I sought, among 9 crystals that contain aluminium, a crystal with an effective hole mass of 1.5 mₑ within 0.1 mₑ. The effective hole mass was computed with r2SCAN in VASP 6.6.1, one candidate at a time. Earlier calculations provide the minimum direct gap of every candidate, and I collect them here.

```
candidate   structure  minimum direct gap (eV)
YAl2GaO6           R3                      5.0
Zn2Al3InO8       R-3m                      3.6
NaAlSi2O6        C2/c                      6.4
AlB2PN2         I-4m2                      1.6
Y3Al3Ga2N8         Pm                      2.3
Al4SbAs2P       P-42m                      1.0
Al8Sb4As3P         C2                      1.5
Al4CdAs4Te        R3m                      1.3
AlGaO3         I4/mcm                      1.1
```

My choice is guided by earlier results for crystals that contain aluminium, in which those with a larger minimum direct gap mostly also show a larger effective hole mass. I began with AlB2PN2, for which the effective hole mass comes out as 0.4 mₑ. Since the value falls short of the target, the next candidate should have a larger minimum direct gap. I chose Zn2Al3InO8 (3.6 eV) and obtained 1.8 mₑ. The result is above the target. Moving to a smaller minimum direct gap, I took Y3Al3Ga2N8, at 2.3 eV, which gives 1.5 mₑ. I stop here, since this crystal meets the target of 1.5 mₑ.